We seek the strain along [1-100] under uniaxial stress at which the volume per atom of MgZnO2 (R-3m) reaches 9.84 Å³ within 0.01 Å³, using calculations with rev-vdW-DF2 in CP2K. The accessible settings are limited to -2.4, -1.6, -0.8 and 0 %.

A first run at 0 % gives 9.87 Å³. As stretching a crystal usually gives it more volume and the result so far is too high, the search moves to -1.6 %, giving 9.80 Å³.

From a straight line through the last two results, the target lies at about -0.69 %. We run at -0.8 %, the nearest setting available, and obtain 9.84 Å³. The target of 9.84 Å³ is thus met within tolerance, after three runs.